# Identification of a crystal with a specified mean nearest-neighbour distance among crystals that contain niobium

Among 13 crystals that contain niobium, a crystal with a mean nearest-neighbour distance of 2.6171 Å (tolerance 0.0300 Å) was sought. Each candidate was calculated in turn with PET-OMAD-S in UPET.

For all candidates, the mean atomic mass was available beforehand, as listed below.

```
candidate,structure,mean atomic mass (u)
Zr2TiNbSi4,Pmmm,54.45
ScNbB4,P6/mmm,30.18
Nb6CN5,C2/m,53.29
Sr2HfNbO6,P4/mmm,54.26
NbSiGeC,R3m,51.41
Sr2TiNbO6,P4/mmm,41.20
Zr2NbCN2,P3m1,52.56
HfNb3Si4,Pmm2,71.19
Nb3WO8,C2/m,49.21
Ti2Nb3N5,R-3m,44.45
TaNbBi2O8,Pm,68.32
K2TaNbO6,R3m,44.80
LiNbO3,R-3,29.57
```

The candidates were ordered using a trend found in earlier results for crystals that contain niobium: those with a higher mean atomic mass mostly had a larger mean nearest-neighbour distance.

A first calculation for Zr2NbCN2 returned 2.2375 Å. Since the value fell short of the target, HfNb3Si4 was chosen for its higher mean atomic mass of 71.19 u. The result was 2.6302 Å. This crystal fulfilled the target, 2.6171 Å, and the search ended after two runs.